Matching a required change in volume per atom among indium-doped crystals that contain oxygen

Among 10 indium-doped crystals that contain oxygen, which one reaches a change in volume per atom of 5.526 % within 0.100 %? CHGNet 0.3.0 calculations in the chgnet package test one candidate at a time.

From earlier calculations, the candidates have the following values of distance to the site's neighbours:

\begin{tabular}{lrrr}
\hline
candidate & crystal structure & defect & mean distance to neighbours (Å) \\
\hline
IrO2 & Pa-3 & In-doped, cell of 24 atoms & 2.1739 \\
WMoPb2O8 & I-4 & In-doped, cell of 24 atoms & 2.4549 \\
SiGeN2O & Cm & In-doped, cell of 30 atoms & 2.0755 \\
FeBO3 & R-3c & In-doped, cell of 40 atoms & 2.1822 \\
V2Mn2O7 & C2/m & In-doped, cell of 33 atoms & 2.1991 \\
Ba2TiSnO6 & Fm-3m & In-doped, cell of 40 atoms & 2.1816 \\
CdH2O2 & Cm & In-doped, cell of 30 atoms & 2.2220 \\
CdSnO3 & R32 & In-doped, cell of 30 atoms & 2.2267 \\
SnO2 & Pa-3 & In-doped, cell of 24 atoms & 2.1923 \\
LiOsO3 & R-3c & In-doped, cell of 40 atoms & 2.0861 \\
\hline
\end{tabular}

For indium-doped crystals that contain oxygen, earlier results link a larger distance to the site's neighbours to a smaller change in volume per atom in most cases. The choice of the next candidate follows this trend.

The first candidate is In-doped CdSnO3, with a change in volume per atom of 0.358 %.

Too low, so the search moves to a smaller distance to the site's neighbours. The choice is In-doped SiGeN2O, with 2.0755 Å, which gives 5.558 %.

This is the crystal that was looked for, and the search stops here.